Runs with PBE in SIESTA 5.4.2 were carried out on AlGa2SbAs2 (Pmn2_1) to find the strain along [100] under uniaxial stress that gives a band gap of 0.652 eV, within 0.005 eV. All calculations were performed on structures previously relaxed with PBEsol. Calculations can be carried out only at the following settings: -2.25, -1.5, -0.75 and 0 %.

A first run was made at 0 %, giving 0.686 eV. Since the first run, at an extreme setting, gave a value that was too high, the settings on one side only are left. The next run is made with -0.75 %, giving 0.666 eV. The linear estimate based on the last two runs is about -1.27 %. Since -1.5 % is the nearest available setting, it was chosen, giving 0.639 eV. The search is concluded without a suitable setting being found. The target, 0.652 eV, falls between the results for -1.5 % and -0.75 %, but both lie outside the tolerance. The best result is 0.639 eV, obtained with -1.5 %, and the target would be reached at about -1.14 % by linear interpolation.